Calculations with PBE in VASP were used to determine the biaxial strain in the (001) plane at which ZrPt3Si2Ge2 (Pm) attains an in-plane stress of 2.205 GPa, within 0.200 GPa. Only the settings -2, -1, +1 and +2 % are accessible in the present set of runs.

At -1 %, the initial calculation yields -1.250 GPa. At this stage the result was too low. It is known that more stretching needs more tensile stress, so +1 % was chosen next, giving 1.122 GPa. From a straight line through the two most recent points, the target lies at roughly +1.9 %. At +2 %, the closest setting available, we obtain 2.248 GPa. No further settings were tried, as this value falls within the tolerance. The search thus required three runs.

Below, each run discussed in this section is listed in the sequence in which it was made.

```
strain (%)  in-plane stress (GPa)
-1                         -1.250
1                           1.122
2                           2.248
```